Among 10 crystals that contain zinc, a crystal with a maximum zone-centre phonon frequency without LO shift of 201.3 cm⁻¹ (tolerance 10.0 cm⁻¹) is sought. Candidates are calculated one after the other with PET-OMAD-S using UPET. For each candidate, the mean atomic mass is available in advance, as shown below.

```
candidate,mean atomic mass (u)
Zn2TeS (P3m1),73
ZnCd4Se2S3 (Imm2),77
Mg3ZnHg2S6 (P3m1),61
ZnF2 (P4_2/mnm),34
Zn3Ga3Pt4 (P2/m),119
Zn4GaAuOs2 (R-3m),114
KNaZn2F6 (Fm-3m),31
Zn4TeSeS2 (R3m),67
Zn7Se6S (Imm2),69
Lu2ZnS4 (spinel),78
```

Among crystals that contain zinc, those with a higher mean atomic mass have mostly been found to have a lower maximum zone-centre phonon frequency without LO shift. The choice is guided accordingly.

For ZnF2, the first candidate, a maximum zone-centre phonon frequency without LO shift of 501.6 cm⁻¹ is calculated. Since the result is too high, a higher mean atomic mass is required. The candidate Zn4GaAuOs2 (114 u) gives 207.1 cm⁻¹. This crystal is accordingly taken as the one that was looked for, and no further crystals are examined.